Which biaxial strain in the (001) plane gives Ba2HfTiO6 (Fm-3m) a volume per atom of 14.412 Å³, within 0.030 Å³? Runs with PET-OMat-S in UPET 0.3.1 are used to find it. Runs are available only at -1.2, 0, +1.2 and +2.4 %.

The search starts at 0 %. The result is 13.937 Å³.

So far the result is too low. Because stretching a crystal usually gives it more volume, the search moved to +2.4 %. That run gave 14.397 Å³. This value lies close enough to the target of 14.412 Å³. The search is complete.